The transverse strain of NiCuO2 (Pmmm) as a function of strain along [010] under uniaxial stress: locating a target value

This protocol describes a search for the strain along [010] under uniaxial stress at which the transverse strain of NiCuO2 (Pmmm) equals −0.22 % within 0.02 %. All runs use r2SCAN in the unnamed plane-wave code. No settings other than -1, -0.5, +0.5 and +1 % can be used for a run.

The first run, at −0.5 %, gives 0.11 %.

Known from physics: a crystal that is stretched in one direction usually shrinks across it. With the current value too high, the search moves to +1 % and obtains −0.22 %.

The result is within the tolerance, which completes the search. In total we made two runs.